# Finding a chosen effective hole mass in one of the crystals of space group R-3m

Goal: find among 11 crystals of space group R-3m one with an effective hole mass of 0.33 mₑ within 0.04 mₑ. Candidates are calculated one after another using PBEsol in VASP. For each candidate, the minimum direct gap is already known from earlier calculations. The values are:

| candidate | minimum direct gap (eV) |
|---|---|
| Y2ScInN4 | 1.421 |
| Cs3RbI3Cl | 3.674 |
| Mg2AlGa3O8 | 3.482 |
| K4PdPt | 0.911 |
| Mg6As3P | 0.746 |
| Sc2AlInN4 | 2.025 |
| CsBiS2 | 1.576 |
| Li4AsCl | 0.333 |
| RbLaSe2 | 2.467 |
| ZrSi5N8 | 1.486 |
| Cs2Cd2Br3F3 | 0.694 |

Earlier results for crystals of space group R-3m show a trend. Those with a larger minimum direct gap mostly have a larger effective hole mass. This guides the choice of the next candidate.

1. First: K4PdPt. Result: 1.55 mₑ.
2. The value is too high, so the search moves to a smaller minimum direct gap. Li4AsCl has 0.333 eV, and its result is 0.33 mₑ.

The target was 0.33 mₑ. This crystal meets it. No further candidates are needed.